Search over thickness of a film with (11-20) faces for the target density of states near the Fermi level of HfMoN2 (P-6m2)

The goal is the thickness of a film with (11-20) faces that brings the density of states near the Fermi level of HfMoN2 (P-6m2) to 0.443 states/eV per atom, with a tolerance of 0.010 states/eV per atom. The runs use PBE in SIESTA. Before these calculations, we relax all crystal structures with PBEsol. Only the settings 4.4, 5.9, 7.3 and 8.8 Å are available for runs.

The search begins at 4.4 Å, with a result of 0.668 states/eV per atom. The first run uses a setting at the end of the available range and gives a value that is too high. Only settings on one side remain, so the next run uses 7.3 Å, which gives 0.547 states/eV per atom. The last step moved in the right direction but not far enough, so the next run goes further, to 8.8 Å. It gives 0.439 states/eV per atom. The result matches the target of 0.443 states/eV per atom within the tolerance, and the search stops after three runs.